**Finding the pressure that gives CoCu2AuSn4 (P3m1) a chosen lattice parameter c**

The goal is to find the pressure that gives CoCu2AuSn4 (P3m1) a lattice parameter c of 10.4194 Å, within 0.0010 Å. Calculations with CHGNet 0.3.0 in the chgnet package are used for this. Results can be computed for 0, 1.5, 3 and 4.5 GPa, but not for any other setting.

A first run is made at 0 GPa. It gives 10.4405 Å. So far the result is too high. Since pressure usually shortens the lattice parameters, the next setting should be 1.5 GPa. The run with 1.5 GPa gives 10.4320 Å.

The last change helped, but the target is still not met. The next setting, 3 GPa, goes further in the same direction. It gives 10.4317 Å. The last step was in the right direction. More of the same change is needed. The run at 4.5 GPa gives 10.4197 Å. This result is within the tolerance of the target. The search ends here.